## A search of crystals of space group P4/mmm for a specified volume per atom

Using mBEEF in VASP, we compute the volume per atom of 15 crystals of space group P4/mmm one by one until a candidate reaches 13.57 Å³ within 0.20 Å³.

For every candidate, the mean atomic mass is already known and appears in the table below.

```
candidate,mean atomic mass (u)
Ca2TaFeO6,41.3
Al2SnPbO6,47.6
Ba2TaFeO6,60.7
MgFeO2,28.0
Al3NiAg2,59.2
Sr2TaFeO6,50.8
NbCo2Ru,78.0
NbWMo2,117.2
AlRu3W2,116.3
TiNbN2,42.2
LuGa5Co,83.2
NbVMo2,83.9
Ti2AlRu3,71.0
Ti3NbMo4,77.5
LaYSc2O6,41.4
```

We select candidates using earlier results for crystals of space group P4/mmm, in which a higher mean atomic mass mostly accompanies a larger volume per atom.

For Ti2AlRu3, the first candidate, the calculation gives 13.88 Å³. This is too high, so we turn to a crystal with a lower mean atomic mass: Ba2TaFeO6, with a mean atomic mass of 60.7 u, gives 13.56 Å³. With this result inside the tolerance, the search identifies this crystal and concludes after two runs.